Finding the biaxial strain in the (001) plane that gives Cu10Hg2Sb4S13 (I-42m) a chosen volume per atom

We want the volume per atom of Cu10Hg2Sb4S13 (I-42m) to come to 19.42 Å³, give or take 0.02 Å³, by changing the biaxial strain in the (001) plane. Each run is a calculation with SevenNet-l3i5+D3(BJ) in SevenNet 0.13.0. Only the following settings are available for runs: -2, -1, 0, +1 and +2 %.

The first run, at 0 %, gives 19.24 Å³.
Because stretching a crystal usually gives it more volume, a result that is too low points toward +1 %. Running at +1 %, we obtain 19.33 Å³.
If the value changes linearly, the target lies at about +2.0 %. So we take +2 %, the nearest setting, and find 19.42 Å³.
That is within the tolerance, and the search is complete.